Which of 8 crystals of space group P4/mmm has a volume per atom of 6.983 Å³, within 1.000 Å³? The volume per atom is calculated for one candidate at a time with PBE in the unnamed code.

Each candidate's mean atomic mass, known in advance, is given below.

\begin{tabular}{lr}
\hline
candidate & mean atomic mass (u) \\
\hline
TiB4 & 18.22 \\
TaAl5 & 52.64 \\
VTl & 127.66 \\
AlH4 & 6.20 \\
Bi2Te5 & 150.85 \\
TaTlH4 & 64.89 \\
ZrIn2F6 & 48.32 \\
ZrZnN & 56.87 \\
\hline
\end{tabular}

For crystals of space group P4/mmm, earlier results indicate that the volume per atom mostly rises with the mean atomic mass: a higher mean atomic mass usually means a larger volume per atom. This informs the selection.

Calculation begins with TaAl5, whose volume per atom is 34.456 Å³.

To lower the result, AlH4, with a lower mean atomic mass of 6.20 u, is calculated next: 7.586 Å³.

It is thus the crystal sought, found after two runs.